For YRe2SiC (Cmcm), which biaxial strain in the (001) plane gives an in-plane stress of −7.594 GPa, within 0.600 GPa? We answer this with calculations in GPAW 26.7.0, using PBE. Only the settings -2, -1, +1 and +2 % are available for calculation.

A first calculation at −1 % yields −3.489 GPa. As things stand the result is too high. We know that more stretching needs more tensile stress, and this points towards −2 %. That setting gives −7.381 GPa. Since this is close enough to −7.594 GPa, the search ends at this point.